A crystal is sought among 8 crystals that contain tungsten whose mean nearest-neighbour distance lies within 0.0020 Å of 2.4037 Å. The candidates are calculated in turn with MACE-MPA-0+D3(BJ), run in MACE. The search is guided by the mean atomic mass, which is known for all candidates:

<table>
<tr><th>candidate</th><th>structure</th><th>mean atomic mass (u)</th></tr>
<tr><td>WMo3TeS7</td><td>P3m1</td><td>68.64</td></tr>
<tr><td>W2SeS3</td><td>P-6m2</td><td>90.47</td></tr>
<tr><td>WMoTeS3</td><td>P3m1</td><td>83.93</td></tr>
<tr><td>WSeS</td><td>R3m</td><td>98.29</td></tr>
<tr><td>WMoS4</td><td>Pmmn</td><td>68.01</td></tr>
<tr><td>W2Se3S</td><td>P2/m</td><td>106.11</td></tr>
<tr><td>W2SeS3</td><td>P2_1/m</td><td>90.47</td></tr>
<tr><td>WMoSe4</td><td>P-6m2</td><td>99.28</td></tr>
</table>

The choice is guided by a trend seen in earlier results for crystals that contain tungsten: where the mean atomic mass is higher, the mean nearest-neighbour distance is mostly larger. For WMoSe4, chosen first, the result is 2.5370 Å. The last value is too high. Choosing a lower mean atomic mass leads to WMoS4, with a mean atomic mass of 68.01 u, which gives 2.4043 Å. The search ends here after two runs: this crystal meets the target.